**Setting biaxial strain in the (10-10) plane to reach a chosen density in YZnPO (R-3m)**

For YZnPO (R-3m), the question is which biaxial strain in the (10-10) plane yields a density of 5.103 g/cm³, within 0.010 g/cm³. The answer is sought through PBEsol calculations performed with VASP 6.6.1. The admissible settings are limited to -1.6, -0.8, 0, +0.8 and +1.6 %.

A first calculation is made at 0 %, with the result 5.213 g/cm³. At this stage the result is too high. It is known that stretching a crystal usually lowers its density. The search therefore moves to +0.8 %, where the value is 5.158 g/cm³. From the last two runs, a linear estimate puts the target at approximately +1.60 %. The nearest setting that can be used is +1.6 %, which gives 5.104 g/cm³. The target is thereby reached within the tolerance, which ends the search after a total of three runs.